**Screening crystals of four elements for a chosen transverse speed of sound**

Aim of this series: pick out, from 15 crystals of four elements, a crystal with a transverse speed of sound of 2.55 km/s within 0.07 km/s, calculating one candidate at a time with PET-OMat-S in UPET 0.3.1. Known from previous calculations, the volume per atom of the candidates was as follows.

| candidate | structure | volume per atom (Å³) |
|---|---|---|
| Cd5TeSe3S | Pm | 30.327 |
| Mg2Cu2SnSb | P-4m2 | 20.113 |
| Mn4FeRh7Si4 | P-43m | 13.069 |
| TiNb2CN2 | P-3m1 | 10.732 |
| Ga3In2As4P | I-4m2 | 25.479 |
| Mn5Fe4Co6Ni | Fmmm | 10.951 |
| Ga2InSbN2 | Imm2 | 17.763 |
| Al2Ga2InP5 | R3m | 21.924 |
| Zn2Cd2SeS3 | P3m1 | 23.983 |
| GaIn3As2N2 | Pm | 20.720 |
| CoNi2Cu4Ir | Pm | 11.876 |
| Ge6SnPbTe8 | Cm | 29.995 |
| Mg3Zn2CdTe6 | P31m | 33.120 |
| Zr2Hf2NbN5 | Cm | 11.728 |
| Al4SbAsP2 | Pmm2 | 23.607 |

Among crystals of four elements, a larger volume per atom had mostly gone with a lower transverse speed of sound in earlier results. The search was steered by this.

Run 1 was on Al2Ga2InP5. The transverse speed of sound came to 3.53 km/s.

Too high, so a crystal with a larger volume per atom was taken next: Cd5TeSe3S (volume per atom 30.327 Å³). It gave 1.71 km/s.

The last two results, joined by a straight line, placed the target near a volume per atom of 26.449 Å³. The nearest candidate left, Ga3In2As4P at 25.479 Å³, was run next and gave 2.54 km/s.

That matched the target of 2.55 km/s within the tolerance, and the search among crystals stopped here.